### Finding the pressure that gives Mo (bcc) a chosen density

Our task is to find the pressure at which Mo (bcc) has a density of 10.287 g/cm³, within 0.020 g/cm³. Calculations with r2SCAN, run in the unnamed plane-wave code, will answer it. Only the settings 0, 2.5, 5, 7.5 and 10 GPa are open to calculation, and no values in between can be tried.

At 0 GPa, the starting point, the result is 10.191 g/cm³. So far the value is too low. Physics gives a clear hint here: pressure raises the density. Following that hint, we move to 2.5 GPa and obtain 10.284 g/cm³. That is close enough to the target of 10.287 g/cm³, so we stop.